# Dependence of the density of MgCdSeS (P3m1) on biaxial strain in the (10-10) plane

For MgCdSeS (P3m1), the aim is a density of 3.98 g/cm³ within 0.01 g/cm³, reached by varying the biaxial strain in the (10-10) plane. The runs use PET-OMAD-S in UPET. Runs can be carried out at -2.4, -1.2, 0, +1.2 and +2.4 %, and at no other setting.

At 0 %, the initial run gives 4.06 g/cm³. Physical reasoning fixes the next step. The present value is too high, and stretching a crystal usually lowers its density, so the search continues with +1.2 %, giving 4.02 g/cm³. A linear estimate from the last two results places the target near +2.4 %. The closest setting available, +2.4 %, yields 3.98 g/cm³. This value lies within the tolerance of the target, so the search stops here.